### Picking a crystal from the crystals of space group C2/m by its shear modulus

I am searching 15 crystals of space group C2/m for a shear modulus of 90 GPa, within 5 GPa, calculating one candidate at a time with MACE-MPA-0 in MACE.

Earlier calculations give the following volumes per atom for the candidates:

```
candidate      volume per atom (Å³)
CaCd2C3N6                    14.168
La2Sc8AlInN12                12.560
Ba2LaAg5O6                   17.603
ZrHfNb2O8                    12.676
Hf2In2O7                     15.608
TaNb3C4                      11.371
In3Cu5O4                     16.736
Ta2Co3IrRu2                  13.719
Y3Sc2AlN6                    12.779
Hf5Ti3N8                     10.977
Pd5Si3Ge2                    16.072
Al2NiB6                       8.201
TiNbSi4                      14.626
ZrTiCo4Si4                   13.272
Ta2NbAlCo8                   12.411
```

From what I have seen before for crystals of space group C2/m, the shear modulus tends to fall as the volume per atom rises. I pick candidates on that basis. I started with Y3Sc2AlN6 and got 114 GPa. The result is above the target, so I picked Ta2Co3IrRu2, with a larger volume per atom of 13.719 Å³. Result: 118 GPa. Against the rule of thumb, Ta2Co3IrRu2 took the result further from the target, which shows the volume per atom is not all that matters. To bring the value down I chose TiNbSi4, whose volume per atom of 14.626 Å³ is larger. Its result is 92 GPa. This is within tolerance, so the search ends here after three runs.